We set out to find which biaxial strain in the (001) plane gives MoSiGe (I4mm) a strain normal to the plane of 1.5 %, within 0.1 %, by calculating with PET-OMAD-S in UPET 0.3.1. The choice is limited, as the calculations can be carried out only at -3, -1.5, +1.5 and +3 %.

Starting at +1.5 %, we obtain −0.6 %. So far the value is too low. Since a crystal that is stretched in a plane usually gets thinner across it, the next setting to try is −1.5 %, which gives 0.7 %. The linear estimate from the two latest runs is about −3.3 %. Running at −3 %, the nearest possible setting, gives 1.5 %. The result is within the tolerance, so the search finishes after three runs.